The aim is to find, among 10 crystals that contain cadmium, a crystal whose shear modulus is within 0.60 GPa of 28.39 GPa. Each candidate is calculated in turn with Stillinger-Weber in LAMMPS. Values of volume per atom for all candidates, taken from earlier calculations, are as follows.

| candidate | volume per atom (Å³) |
|---|---|
| Zn2Cd2TeSe3 (Fmm2) | 26.6 |
| ZnCdSeS (R3m) | 23.8 |
| ZnCd4HgS6 (Cm) | 24.0 |
| Cd4HgTe4Se (R3m) | 32.6 |
| Cd2Hg2TeSe3 (Pm) | 29.3 |
| Cd6TeSe5 (P3m1) | 28.7 |
| Zn2Cd2Se3S (Fmm2) | 24.4 |
| CdHg2Te3 (Imm2) | 33.8 |
| ZnCd2HgSe4 (P3m1) | 26.4 |
| Cd3HgTe2Se2 (P3m1) | 30.7 |

Previous results for crystals that contain cadmium link a larger volume per atom mostly to a lower shear modulus, and the choice is based on this. We start with Zn2Cd2TeSe3, whose shear modulus comes out as 30.00 GPa. Too high. The next candidate has a larger volume per atom: Cd6TeSe5, at 28.7 Å³, gives 28.13 GPa. This result is within tolerance of the target, so this is the crystal sought.